# Which share of Ag replaced by Cd yields the wanted lattice parameter b in Ag2Pt3 (C2/m)

Which share of Ag replaced by Cd gives Ag2Pt3 (C2/m) a lattice parameter b of 3.970 Å? A deviation of up to 0.002 Å is accepted. The lattice parameter b is calculated with PBEsol in VASP 6.6.1. The available settings are 0, 8.33, 12.5 and 25 %. No others can be computed.

The first setting tried is 12.5 %. It yields 3.996 Å. The value is too high. One run cannot tell the direction. We try 8.33 % next and get 3.977 Å. The direction was right, the step too small. Next is 0 %, which gives 3.969 Å. Close enough to the target of 3.970 Å. The search ends after three runs. By interpolation, the exact target of 3.970 Å lies at about 1.04 %.